## Finding the share of Mo replaced by W at which MoTe2 (single layer) reaches a target work function

This section seeks the share of Mo replaced by W that brings the work function of MoTe2 (single layer) to 4.359 eV, within 0.005 eV. The calculations are done with revPBE in GPAW. The crystal structures had been relaxed beforehand with PBEsol. Within this work, runs are possible at 0, 25, 50, 75 and 100 % and at no other settings.

At 25 %, the first run yields 4.338 eV. One run does not reveal in which direction a higher value lies, so a second run is made at 0 %. The result is 4.362 eV. Here the tolerance is met, and the search stops after two runs in total. By interpolation between the runs, the exact value of 4.359 eV corresponds to about 3.1 %.